The task is to find the strain along [010] under uniaxial stress at which AlGa3O6 (Cm) has a density of 5.339 g/cm³, to within 0.005 g/cm³. Calculations with PBEsol, run in VASP, are used for this. The setting can take only the values -2, -1, 0, +1 and +2 %, and each run uses one of these.

The search starts at 0 %. The result there is 5.390 g/cm³. Result so far: too high. Physical basis for the next step: stretching a crystal usually lowers its density. Next setting: +1 %, giving 5.364 g/cm³. A linear estimate gives about +2.0 %. The next run uses the nearest available setting, +2 %, and yields 5.338 g/cm³. Since this value is within the tolerance, no further run is needed. In total, the search took three runs.